**Dependence of the lattice parameter c of BaClF (P4/nmm) on pressure**

At which pressure does BaClF (P4/nmm) reach a lattice parameter c of 7.188 Å, within 0.010 Å? This is determined by calculations with PET-OMAD-S in UPET 0.3.1. Calculations are available only at 0, 1.5, 3 and 6 GPa.

Starting value: 6.951 Å at 6 GPa. Value so far: too low. Physically, pressure usually shortens the lattice parameters. The search therefore moves to 3 GPa, with the result 7.053 Å.

A straight line through the last two runs reaches the target at about −1.0 GPa. The nearest available setting is 0 GPa, which gives 7.186 Å. That lies within the tolerance, so no further runs are made.